Which of 8 crystals of space group Fddd has a mean nearest-neighbour distance of 2.55 Å, within 0.04 Å? The mean nearest-neighbour distance is calculated with SevenNet-l3i5 in SevenNet, one candidate at a time.

The table below gives the known mean atomic mass of each candidate.

| candidate | mean atomic mass (u) |
|---|---|
| SiO2 | 20.0 |
| HfSi2 | 78.2 |
| Cr2SiO4 | 28.0 |
| Al2Ru | 51.7 |
| TiSi2 | 34.7 |
| ZrSi2 | 49.1 |
| Na2SeO4 | 27.0 |
| Co2B | 42.9 |

For crystals of space group Fddd, earlier data suggest the mean atomic mass and the mean nearest-neighbour distance mostly rise together: a higher mean atomic mass usually means a larger mean nearest-neighbour distance. This steers the search. For the first candidate, Cr2SiO4, the calculated mean nearest-neighbour distance is 1.76 Å. Since the value falls short, we turn to Al2Ru, with a higher mean atomic mass of 51.7 u. The result is 2.59 Å. This crystal fits the target, and the search ends here.